At what biaxial strain in the (010) plane does the volume per atom of Hf2TiN3 (Immm) come to 11.236 Å³, within a tolerance of 0.050 Å³? Calculations with PBEsol in VASP are used to find out. For this question the available runs cover -3, -1.5, 0, +1.5 and +3 % only.

At 0 %, the starting point, the calculation yields 10.747 Å³. Given that stretching a crystal usually gives it more volume, a result that is too low calls for a move toward +3 %. The run there gives 11.269 Å³. With this the result falls inside the tolerance, so no further runs are needed. If one interpolates between the runs, the point where the value is exactly 11.236 Å³ lies near +2.81 %.